Target: a density of 4.190 g/cm³ for ZnS (zinc blende), within 0.006 g/cm³. Setting varied: biaxial strain in the (111) plane. Each run is calculated with PBEsol in GPAW. Only the settings -1, -0.5, 0, +0.5 and +1 % are supported for runs.

Starting at 0 %, the run returns 4.215 g/cm³. +1 % is chosen next because the value is too high and stretching a crystal usually lowers its density. The calculation returns 4.159 g/cm³. Drawing a straight line through the last two results puts the target near +0.45 %. The next run uses +0.5 % and gives 4.187 g/cm³. This is within the tolerance of the target, and the search ends after three runs.